Setting the density of HfTiSi2 (P2_1/m) through the choice of biaxial strain in the (001) plane

Which biaxial strain in the (001) plane gives HfTiSi2 (P2_1/m) a density of 7.08 g/cm³, within 0.01 g/cm³? Runs with PET-OMat-S in UPET 0.3.1 settle it. Only -1.2, 0, +1.2 and +2.4 % are available as settings for the runs.

At +1.2 %, the first result is 7.18 g/cm³.

The current result is too high. Because stretching a crystal usually lowers its density, the step goes to +2.4 %. It gives 7.08 g/cm³. The result is close enough to 7.08 g/cm³, and the search ends here.